We want the strain along [11-20] under uniaxial stress that brings the volume per atom of ScAlN2 (P3m1) to 12.18 Å³, with a tolerance of 0.01 Å³. To find it, we run calculations with PBEsol in VASP at several settings. Only the settings -3.6, -2.4, -1.2 and 0 % are open to us, so we work with these.

As a starting point we take -1.2 %, which gives 12.23 Å³.
With the result too high, we use a piece of physics: stretching a crystal usually gives it more volume. That puts the next setting at -3.6 %, and the calculation gives 12.13 Å³.
Using a linear estimate through the last two points gives about -2.4 %. The nearest setting is -2.4 %, and there the value is 12.18 Å³.
The result falls within the tolerance, so the search is finished after three runs.

Here is the complete list of runs, in the order in which they were done.

```
strain (%)  volume per atom (Å³)
-1.2                       12.23
-3.6                       12.13
-2.4                       12.18
```